The task was to determine at which strain along [100] under uniaxial stress FeNi (P4/mmm) has a transverse strain of 0.33 % to within 0.07 %. I answered it with optPBE-vdW runs in VASP. Calculations can be carried out at -3, -1.5, +1.5 and +3 % and at no other setting.

I started at +3 % and obtained -0.75 %. The last value was too low. Because a crystal that is stretched in one direction usually shrinks across it, I chose -1.5 % for the next run, and it gave 0.35 %. The result lies within the tolerance of the target, so no further runs are needed.